Sequential PBEsol calculations in GPAW 26.7.0 are used to identify, among 15 crystals of space group Fm-3m, a crystal with an effective hole mass of 0.72 mₑ within 0.04 mₑ.

Previously calculated band gaps for all candidates are as follows.

| candidate | band gap (eV) |
|---|---|
| Na2LuAgI6 | 1.9 |
| Cs2AgBiBr6 | 1.1 |
| Li3Sb | 0.7 |
| Li3Bi | 0.4 |
| Tl2SiF6 | 4.7 |
| Rb2LuAgI6 | 2.0 |
| Li2AgSbBr6 | 0.5 |
| Ba2HfPbO6 | 2.4 |
| K2LuAgI6 | 2.0 |
| ZrHfPb2O6 | 2.3 |
| Ca2HfSnO6 | 3.7 |
| K2LuCuI6 | 1.3 |
| Cs2SnPbCl6 | 1.1 |
| Li2MgZnH6 | 0.5 |
| Cs2LuAgI6 | 2.0 |

Earlier results for crystals of space group Fm-3m show that a larger band gap mostly accompanies a larger effective hole mass. This trend guides the choice of candidates.

For Tl2SiF6, the first candidate, the calculated effective hole mass is 1.11 mₑ. The next candidate, Ca2HfSnO6, has a smaller band gap of 3.7 eV, chosen because the last result was too high. Its result is 1.19 mₑ. For Ca2HfSnO6, the deviation from the target increased against expectation. Band gap alone does not determine the outcome. The next candidate, K2LuAgI6, has a smaller band gap of 2.0 eV, chosen because the last result was too high. Its result is 0.46 mₑ. From a linear fit to the last two results, the target corresponds to a band gap near 2.6 eV. Ba2HfPbO6, at 2.4 eV, is calculated next: 1.16 mₑ. Since the result is too high, the next candidate has a smaller band gap. ZrHfPb2O6, with 2.3 eV, gives 0.71 mₑ. The crystal therefore matches the target of 0.72 mₑ within tolerance, after five runs.